At what biaxial strain in the (001) plane does the density of BaCaTi2O6 (P4/mmm) reach 5.074 g/cm³, within 0.005 g/cm³? To be settled by PBEsol calculations in the unnamed code. The available settings are 0, +0.5, +1 and +1.5 %. No runs are possible between or beyond them.

Starting at 0 % gives 5.144 g/cm³. +1 % next, because the value is too high and stretching a crystal usually lowers its density. Result: 5.073 g/cm³. Inside the tolerance, so search finished. Total: two runs.